# The band gap of crystals of space group R3m that contain selenium: a screening for a specified value

Among 16 crystals of space group R3m that contain selenium, a crystal with a band gap of 0.34 eV, within 0.08 eV, is sought. Candidates are calculated one after another with r2SCAN, using the unnamed code. For each candidate, the volume per atom has already been calculated. The values are as follows.

```
candidate   volume per atom (Å³)
CuSeCN                    19.542
Zn5Te2Se3                 25.032
Zn3CdSeS3                 21.699
Mg2Hg2SeS3                25.163
GeSe                      23.744
ZnSe                      22.747
Cd5Te2SeS2                29.829
Hg5Te2Se3                 31.896
ZnBiAsSe                  29.671
InHgPSe                   27.381
ZrSnSe3                   30.290
Zn2TeSe                   25.623
MgZn4SeS4                 20.789
MnCd4Te4Se                33.272
Pb4Te3Se                  34.246
Cd5Te2Se3                 31.321
```

For crystals of space group R3m that contain selenium, the band gap is mostly smaller where the volume per atom is larger, according to earlier results. This relation informs the selection.

The search starts with Cd5Te2SeS2, for which the calculation gives 0.45 eV. This is above the target, so a crystal with a larger volume per atom is taken next. The choice is ZrSnSe3, whose volume per atom is 30.290 Å³, and it gives 0.34 eV. This satisfies the tolerance, so the crystal is the one sought. The search required two runs in total.